Search over biaxial strain in the (0001) plane for NaTi2BiO6 (R3). Target strain normal to the plane: 0.829 % within 0.200 %. Each run is a PET-OMAD-S calculation in UPET 0.3.1. The choice is limited to -2.4, -1.2, +1.2 and +2.4 %. Runs at other settings are not possible.

The first run is at -2.4 %. It gives 1.650 %. Current value: too high. Since a crystal that is stretched in a plane usually gets thinner across it, the search moves toward -1.2 %. The run at -1.2 % gives 0.786 %. This lies within the tolerance. The search ends.